**A hunt through crystals that contain tantalum for a given density of states near the Fermi level**

Among 14 crystals that contain tantalum, we search for one with a density of states near the Fermi level of 1.184 states/eV per atom, within 0.050 states/eV per atom, calculating each candidate in turn with OFR2 in VASP 6.6.1.

From earlier calculations, the mean nearest-neighbour distance of each candidate is known. The values are as follows.

<table>
<tr><th>candidate</th><th>structure</th><th>mean nearest-neighbour distance (Å)</th></tr>
<tr><td>Ta2Ag3</td><td>I4/mmm</td><td>2.82</td></tr>
<tr><td>Ti2Ta</td><td>Cmcm</td><td>2.77</td></tr>
<tr><td>HfTi2TaN4</td><td>Pmm2</td><td>2.16</td></tr>
<tr><td>ScTa5</td><td>P-62m</td><td>2.92</td></tr>
<tr><td>Ti3TaAl2N2</td><td>P3m1</td><td>2.27</td></tr>
<tr><td>Hf2TaN</td><td>Cmmm</td><td>2.19</td></tr>
<tr><td>ZrTaNb2N4</td><td>P3m1</td><td>2.20</td></tr>
<tr><td>TaAl3</td><td>I4/mmm</td><td>2.71</td></tr>
<tr><td>TaNi3</td><td>I4/mmm</td><td>2.54</td></tr>
<tr><td>TaNb7</td><td>I4/mmm</td><td>2.83</td></tr>
<tr><td>TiTa2W</td><td>Heusler</td><td>2.80</td></tr>
<tr><td>Hf2TiTaN2</td><td>Amm2</td><td>2.12</td></tr>
<tr><td>Ta2Al3</td><td>I4/mmm</td><td>2.80</td></tr>
<tr><td>Ta2Cu3</td><td>I4/mmm</td><td>2.63</td></tr>
</table>

For crystals that contain tantalum, earlier results link the two properties: where the mean nearest-neighbour distance is larger, the density of states near the Fermi level is mostly higher too. That pattern steers the search.

The search starts with Ta2Al3. Its density of states near the Fermi level is 0.779 states/eV per atom. To raise the value, we try ScTa5, with a mean nearest-neighbour distance of 2.92 Å, which is larger. It returns 1.195 states/eV per atom. This crystal fits the target, and the search finishes after two runs.